# Search over the strain along [0001] under uniaxial stress for a target band gap of BaTiO3 (R3m)

The question addressed here was at which strain along [0001] under uniaxial stress the band gap of BaTiO3 (R3m) would equal 2.390 eV to within 0.020 eV. It was answered with PBE calculations in SIESTA. The grid of settings comprised -3, -1.5, 0, +1.5 and +3 % only.

At 0 %, the initial calculation yielded 2.506 eV. The result exceeded the target. With only one point available, the direction of change was unknown, and a further run at +3 % gave 2.755 eV. The straight line through the previous two runs crossed the target at about -1.4 %. At -1.5 %, the setting nearest to this, the value was 2.385 eV. This lay close enough to the target of 2.390 eV, and the search stopped after three runs.